At what biaxial strain in the (001) plane does the band gap of Li3AsO4 (Pnma) reach 4.073 eV, within 0.006 eV? Calculations with PBE in SIESTA answer this. The choice of settings is fixed. Calculations can be done at -1.5, -0.75, 0, +0.75 and +1.5 %, and at no other values.

We start at 0 %. The result is 4.110 eV. Above target. To learn which way to move, a second run is made at -1.5 %. It gives 4.157 eV.

Draw a straight line through the last two results. It hits the target at about +1.18 %. We run the nearest setting, +1.5 %, and get 4.031 eV. The linear estimate from the last two runs is +0.50 %. Nearest to that is +0.75 %, which gives 4.074 eV. That is close enough to 4.073 eV. The search stops after four runs.